The density of TiPbN2 (P4/nmm) should come to 8.40 g/cm³, within 0.02 g/cm³. The question is which biaxial strain in the (100) plane achieves this, and r2SCAN calculations in VASP settle it. Runs were possible at a fixed set of values, namely -3.6, -2.4, -1.2 and 0 %.

At 0 %, the first calculation yields 8.15 g/cm³. The value stands too low at this point. Because stretching a crystal usually lowers its density, the right move is clear. The search goes to -1.2 %. There it finds 8.25 g/cm³.

The value moved toward the target but did not reach it. The next run, at -3.6 %, goes further. It gives 8.47 g/cm³. The last two runs define a straight line. It hits the target at roughly -2.8 %. At -2.4 %, the nearest setting, the value is 8.35 g/cm³. Here the search comes up empty. The target of 8.40 g/cm³ falls between the results of the neighbouring settings -3.6 % and -2.4 %. Neither one is close enough. -2.4 % comes nearest, with 8.35 g/cm³. Interpolating in a straight line suggests the target would be reached at about -2.9 %.